The biaxial strain in the (0001) plane at which Al3Ga2BN6 (P31m) attains a prescribed volume per atom

This section determines, by calculation with PET-OMAD-S in UPET, the biaxial strain in the (0001) plane that gives Al3Ga2BN6 (P31m) a volume per atom of 9.55 Å³ to within 0.03 Å³. At settings other than -2, -1, 0, +1 and +2 %, no runs could be done.

At +2 %, the first calculation yields 10.14 Å³.
It is known that stretching a crystal usually gives it more volume. With the current value too high, the search therefore moves to +1 %, where the result is 10.00 Å³.
A linear estimate from the last two results places the target near −2.2 %. The run is made at −2 %, the closest available setting, and yields 9.55 Å³.
The result therefore agrees with the target of 9.55 Å³ within the tolerance, and no further run is needed.